We wish to determine the biaxial strain in its plane that brings the mean nearest-neighbour distance of Ge2SeS (single layer) to 2.431 Å, to within 0.001 Å. The calculations are made in VASP 6.6.1 with LDA. The available settings are limited to 0, +1, +2 and +4 %, and the answer must be sought among these.

Our starting point is 0 %, which gives 2.439 Å. Since the first run sat at the edge of the available settings and its value was too high, the remaining settings all lie on one side. Of these, +1 % is tried next and gives 2.435 Å. A straight line through the last two results reaches the target at about +2.0 %. The nearest available setting is +2 %, which gives 2.432 Å. With this result the target is met within the tolerance. In total the search required three runs.